# Finding a crystal of chosen density among crystals of space group P3m1 that contain nitrogen

Among 12 crystals of space group P3m1 that contain nitrogen, the task is to find a crystal whose density is 5.716 g/cm³ to within 0.300 g/cm³. The density is calculated with WC, in Quantum ESPRESSO, candidate by candidate.

Each candidate's mean atomic mass is known in advance:

\begin{tabular}{lr}
\hline
candidate & mean atomic mass (u) \\
\hline
AlBPN & 21 \\
ScBN2 & 21 \\
AlGaSbN & 58 \\
ScAlInN3 & 38 \\
Zr2Ta2CN & 95 \\
Ti2Ta2CN & 81 \\
Ta2Nb2CN & 96 \\
ZnSiN2 & 30 \\
ZrWN & 96 \\
AlBN2 & 16 \\
GaInN2 & 53 \\
Ta2V2CN & 82 \\
\hline
\end{tabular}

For crystals of space group P3m1 that contain nitrogen, earlier data link a higher mean atomic mass to a higher density in most cases, and this steers the selection.

The first candidate is AlBPN, with a density of 2.999 g/cm³. As the value is below the target, GaInN2 is chosen next for its higher mean atomic mass of 53 u. It yields 6.582 g/cm³. A straight line through the last two results puts the target at a mean atomic mass of about 45 u. Of those left, ScAlInN3 comes nearest (38 u) and gives 5.904 g/cm³. The search ends with this crystal, which meets the target after three runs.